I looked for the strain along a shortest lattice vector under uniaxial stress at which the minimum direct gap of GeSnO2 (single layer) hits 3.53 eV (tolerance 0.01 eV), using r2SCAN in VASP 6.6.1. The crystal structures used here were relaxed with PBE first. Runs are only available at -1.2, 0, +1.2 and +2.4 %.

Starting at 0 %: 3.57 eV.

That is too high, and one run doesn't tell which way to go, so I tried +2.4 %: 3.50 eV.

The last two runs, joined by a straight line, put the target near +1.4 %. The closest available, +1.2 %, gives 3.53 eV.

That is close enough, so the search stops after three runs.